The search covers 8 crystals with the rock-salt structure that contain sulfur. Sought: a longitudinal speed of sound of 7.48 km/s within 0.10 km/s, calculated with PBEsol in GPAW, one candidate per run. Known in advance for all candidates: the mean atomic mass.

```
candidate  mean atomic mass (u)
PbS                       119.6
BaS                        84.7
MgS                        28.2
CdS                        72.2
ZnS                        48.7
ScS                        38.5
HgS                       116.3
GeS                        52.3
```

Among crystals with the rock-salt structure that contain sulfur, those with a higher mean atomic mass have mostly had a lower longitudinal speed of sound in earlier results. The choice follows this trend.

Starting with GeS, the longitudinal speed of sound comes out as 5.63 km/s.

A lower mean atomic mass should raise the result. Candidate MgS (28.2 u) gives 7.53 km/s.

This crystal meets the target within tolerance, found after two runs. End of search.